Search among crystals of space group P2/m for a crystal with a given Young's modulus

Among 9 crystals of space group P2/m, we look for one with a Young's modulus of 249 GPa within 8 GPa, calculating candidates one at a time with MACE-MPA-0 in MACE 0.3.16. From earlier calculations, the candidates have the following volumes per atom.

```json
[
  {"candidate": "MnFe2Ni", "volume per atom (Å³)": 11.4},
  {"candidate": "Ti2TaNbMo4", "volume per atom (Å³)": 16.4},
  {"candidate": "YScAlN3", "volume per atom (Å³)": 11.6},
  {"candidate": "ScAlGa2N4", "volume per atom (Å³)": 9.9},
  {"candidate": "ScAl2InN4", "volume per atom (Å³)": 10.4},
  {"candidate": "Hf2TiTaN4", "volume per atom (Å³)": 10.9},
  {"candidate": "Al5Cu", "volume per atom (Å³)": 15.5},
  {"candidate": "Co2PdRuSi8", "volume per atom (Å³)": 14.3},
  {"candidate": "Co2RhRu", "volume per atom (Å³)": 13.1}
]
```

Since earlier results for crystals of space group P2/m show that a larger volume per atom mostly goes with a lower Young's modulus, the choice follows this trend.

1. The first candidate, Co2PdRuSi8, gives 100 GPa.
2. This is too low, so a crystal with a smaller volume per atom follows: ScAl2InN4 (10.4 Å³), which gives 319 GPa.
3. A straight line through the last two points gives a volume per atom of about 11.6 Å³. We take YScAlN3, whose volume per atom of 11.6 Å³ is nearest among those left, and obtain 274 GPa.
4. Since the result is too high, we turn to a larger volume per atom and take Co2RhRu (13.1 Å³). It gives 151 GPa.

The search ended with no match. The guiding rule and the results so far place the volume per atom of the wanted crystal between 11.6 Å³ and 13.1 Å³. No untried candidate lies in this interval. Closest result: YScAlN3, with 274 GPa.